### A search of crystals that contain magnesium for a specified effective hole mass

Using MS2 in VASP 6.6.1, the effective hole mass is calculated for one candidate after another, in order to find which of 9 crystals that contain magnesium reaches 1.4 mₑ within 0.1 mₑ. The crystal structures had been relaxed with PBE before these calculations. The table below lists the minimum direct gap of each candidate, as obtained in earlier calculations.

```
candidate    structure  minimum direct gap (eV)
LiMg6GaO8       P4/mmm                     3.15
Mg5ZnO6           P2/m                     3.78
Mg2Zn5CdSe8        R3m                     1.35
MgPbSeS           Pmm2                     0.51
Mg4SiGeO8         P3m1                     4.13
Mg5HgO6           P2/m                     1.65
MgZn2CdO4         Amm2                     0.76
MgZnCd2Te4          Cm                     1.34
MgSiN2          Pna2_1                     4.71
```

The choice is guided by earlier results for crystals that contain magnesium: where the minimum direct gap is larger, the effective hole mass is mostly larger as well.

The first candidate is MgZnCd2Te4, whose effective hole mass comes out as 0.3 mₑ. The result lies below the target. The next choice is therefore LiMg6GaO8, whose minimum direct gap of 3.15 eV is larger. Its result is 1.4 mₑ. As this agrees with the target value of 1.4 mₑ within the tolerance, this crystal is the one sought.